**Tuning the volume per atom of ScInN2 (R-3m) through the biaxial strain in the (0001) plane**

Which biaxial strain in the (0001) plane brings the volume per atom of ScInN2 (R-3m) to 11.45 Å³, give or take 0.04 Å³? The answer comes from PBEsol calculations in VASP. Results are available for -2.4, -1.2, 0, +1.2 and +2.4 %, and nowhere in between.

At 0 %, the starting run gives 11.88 Å³. So far the result is too high, and stretching a crystal usually gives it more volume. This points to −1.2 % as the next setting. It gives 11.68 Å³.

The last two runs, joined by a straight line, point to about −2.6 %. The nearest setting available is −2.4 %, and it gives 11.47 Å³. Since this lies within the tolerance of the target, no further runs are needed.

For reference, the runs described above appear in the following table in the sequence in which they were performed.

| strain (%) | volume per atom (Å³) |
|---|---|
| 0 | 11.88 |
| −1.2 | 11.68 |
| −2.4 | 11.47 |